The aim is to identify, among 9 crystals that contain tin, a crystal whose formation energy is -2.081 eV/atom within 0.080 eV/atom. Candidates are calculated sequentially with SevenNet-0, using SevenNet 0.13.0.

The mean nearest-neighbour distance of each candidate is known from earlier calculations and is listed below.

| candidate | mean nearest-neighbour distance (Å) |
|---|---|
| GeSnO4 (Pmn2_1) | 1.96 |
| SnSiO4 (R-3m) | 1.69 |
| SnPb6S7 (R-3) | 2.97 |
| TiSnPbC (P3m1) | 2.44 |
| SnPb2Se3 (P-3m1) | 3.08 |
| Rb2SnF6 (P-3m1) | 2.23 |
| Cs4Sn3PbF12 (Im-3m) | 2.60 |
| Al2SnPbO6 (R32) | 1.99 |
| SrMg2Sn2S5 (I4/mmm) | 2.62 |

Among crystals that contain tin, a larger mean nearest-neighbour distance has in earlier results mostly gone with a higher formation energy, and the choice is made accordingly. The first calculation, for SrMg2Sn2S5, gives -1.089 eV/atom. The result is too high. The next candidate therefore has a smaller mean nearest-neighbour distance: Al2SnPbO6, at 1.99 Å, which gives -2.005 eV/atom. The result agrees with the target of -2.081 eV/atom within the tolerance, and this crystal is therefore the one that was sought.